## Screening crystals of space group R-3m for a target volume per atom

To find a crystal among 14 crystals of space group R-3m whose volume per atom equals 11.511 Å³ within 0.800 Å³, we calculated the volume per atom candidate by candidate using rev-vdW-DF2 in CP2K 2026.2. The known values of the mean atomic mass for the candidates are collected in the following table.

| candidate | mean atomic mass (u) |
|---|---|
| Ti2V2WC5 | 44.15 |
| LiGaO2 | 27.17 |
| Mg3ZnSe4 | 56.77 |
| Pb8Te4SeS3 | 146.45 |
| TlSbSe2 | 121.02 |
| Zr2Hf2CN3 | 74.18 |
| Al2Cu5Rh | 59.33 |
| V2PN | 36.72 |
| Hf3N2 | 112.70 |
| PtTe | 161.34 |
| YInN2 | 57.94 |
| C | 12.01 |
| LuZrN2 | 73.55 |
| Sn2SeS | 87.11 |

Earlier results for crystals of space group R-3m link a higher mean atomic mass to a larger volume per atom in most cases, and this tendency served as a guide in choosing among them. We began with LiGaO2, for which the calculation yields 9.131 Å³. This is below the target, so we turned to a crystal with a higher mean atomic mass, namely Ti2V2WC5 (44.15 u), which gives 9.668 Å³. A straight line through the last two results puts the target at a mean atomic mass of about 102.43 u. Of the candidates left, Hf3N2 comes nearest, with 112.70 u. It gives 13.788 Å³. A straight line through the last two results puts the target at a mean atomic mass of about 74.81 u. Of those left, Zr2Hf2CN3 comes nearest (74.18 u), and it gives 11.966 Å³. The crystal thus meets the target of 11.511 Å³ within the tolerance and is the one the search was aimed at.